Among 14 films that contain lead, which has a work function of 4.27 eV, within 0.09 eV? We calculate the work function for one candidate after another with LDA in GPAW.

For each candidate, the mean nearest-neighbour distance from earlier calculations is:

| candidate | crystal structure | film | mean nearest-neighbour distance (Å) |
|---|---|---|---|
| Pb3SeS2(11-20) | P-3m1 | 6.3 Å | 2.8555 |
| TaPbSe2(11-20) | P-6m2 | 10.2 Å | 2.6265 |
| Pb2TeSe(11-20) | R-3m | 6.6 Å | 2.9814 |
| Pt4Si2GePb(100) | – | 7 Å, Pb at the surface | 2.4237 |
| BaPb3(0001) | R-3m | 5.7 Å | 3.2681 |
| Cd2Pb3S5(001) | – | 15 Å, Cd at the surface | 2.7214 |
| Zn2Pb3S5(001) | – | 15 Å, Zn at the surface | 2.5804 |
| Tl3CdPb2(11-20) | – | 10 Å, Cd at the surface | 3.1603 |
| Tl3SnPb2(11-20) | – | 10 Å, Sn at the surface | 3.2197 |
| PbSe(110) | rock salt | 6.4 Å | 2.9470 |
| Tl3Pb(0001) | P6_3/mmc | 5.6 Å | 3.3320 |
| InTl3Pb2(11-20) | – | 10 Å, In at the surface | 3.2206 |
| Na3Pb2(010) | Cmmm | 5.3 Å | 3.1685 |
| GePbTe2(100) | – | 12 Å, Pb at the surface | 2.9331 |

In earlier results for films that contain lead, crystals with a larger mean nearest-neighbour distance mostly have a smaller work function. This rule, which applies to films that contain lead, directs the search.

A first calculation, for Pb3SeS2(11-20), yields a work function of 4.40 eV. This result is too high. A crystal with a larger mean nearest-neighbour distance is tried next. That is GePbTe2(100), with a mean nearest-neighbour distance of 2.9331 Å. It gives 5.46 eV. The result for GePbTe2(100) moved away from the target, against the rule of thumb. The mean nearest-neighbour distance is therefore not the only factor. The search continues. To lower the result, a candidate with a larger mean nearest-neighbour distance is selected, namely Tl3Pb(0001) (3.3320 Å). It yields 4.25 eV. At 4.25 eV, Tl3Pb(0001) fulfils the condition, and the search is complete after three runs.